For YSb (rock salt), the share of Sb replaced by P is varied until the density comes within 0.08 g/cm³ of 6.08 g/cm³, with each setting calculated in VASP at the PBEsol level. Calculations can be performed only at 0, 25, 50, 75 and 100 %.

The initial setting is 25 %, for which the calculation gives 5.76 g/cm³. Because a single run gives no indication of how the setting should be changed to raise the value, a second run is performed at 0 %. The result is 6.11 g/cm³.

The target is thereby met within the tolerance, so no further runs are made. Interpolating between the calculated points, the setting for exactly 6.08 g/cm³ is estimated to be about 2.1 %.